## A search among crystals of the NiAs type for a given elastic constant C12

We searched among 10 crystals of the NiAs type for one with an elastic constant C12 of 95.6 GPa, within 5.0 GPa, calculating the elastic constant C12 with MACE-MPA-0 in MACE 0.3.16 for one candidate at a time.

Values of the formation energy for all candidates are available from earlier calculations and are listed below.

| candidate | formation energy (eV/atom) |
|---|---|
| SmGd | -0.0065 |
| NbPt | -0.0919 |
| CoRu | 0.1779 |
| NbCu | 0.6017 |
| AlCu | -0.0432 |
| CoCu | 0.1408 |
| NiTe | -0.2040 |
| PdSb | -0.4483 |
| PdS | -0.1568 |
| PtBi | -0.3018 |

For crystals of the NiAs type, a higher formation energy has mostly been found alongside a higher elastic constant C12 in earlier results, which informed the order in which candidates were examined. We began with CoRu, for which the calculation yields 192.8 GPa. The value exceeds the target, and we therefore selected PtBi, whose formation energy of -0.3018 eV/atom is lower. Its calculation gives 91.5 GPa. This candidate is accordingly the crystal in question, which brought the search to an end.